**Identifying one of the crystals that contain gallium with a specified minimum optical phonon frequency**

This entry records a search among 11 crystals that contain gallium for one with a minimum optical phonon frequency of 72.21 cm⁻¹, to within 2.00 cm⁻¹. Candidates are calculated one after another using PW91 in SIESTA.

The table below lists the mean nearest-neighbour distance of the candidates, taken from previous calculations.

```
candidate  structure  mean nearest-neighbour distance (Å)
GaInBiAs         R3m                                 2.63
Ga2SbAs        P-4m2                                 2.58
GaH2F         P4/mmm                                 1.80
GaInP2         P-4m2                                 2.46
GaIn2Sb3        Imm2                                 2.77
GaInAsN          R3m                                 2.29
GaInSbP         Pmm2                                 2.58
GaBP2            R3m                                 2.12
GaN         wurtzite                                 1.97
GaInSbP          R3m                                 2.53
YGaN2           R-3m                                 2.29
```

Earlier results for crystals that contain gallium show that those with a larger mean nearest-neighbour distance mostly have a lower minimum optical phonon frequency. This trend guides the choice of candidates here. First, GaInAsN was calculated, giving 49.35 cm⁻¹. The result falls short of the target. The next candidate is therefore GaN, whose mean nearest-neighbour distance is smaller at 1.97 Å. Its result was 132.82 cm⁻¹. The straight line through the two latest results met the target at a mean nearest-neighbour distance of about 2.20 Å, and GaBP2, at 2.12 Å, was the nearest candidate left. It gave 72.78 cm⁻¹. The result matches the target of 72.21 cm⁻¹, so this is the crystal that was looked for. The search took three runs.